The question is at which biaxial strain in the (0001) plane the volume per atom of SiGe2Sn (R3m) reaches 26.22 Å³, within 0.06 Å³. Calculations with PBE in VASP 6.6.1 answer it. Each run must use one of the settings 0, +1, +2 and +3 %.

The search starts at 0 %. The value there is 25.79 Å³. The result up to now is too low. The relevant fact is that stretching a crystal usually gives it more volume. This points toward +1 %. At +1 % the value is 26.21 Å³. The result matches the target of 26.22 Å³ within the tolerance. The search stops after two runs.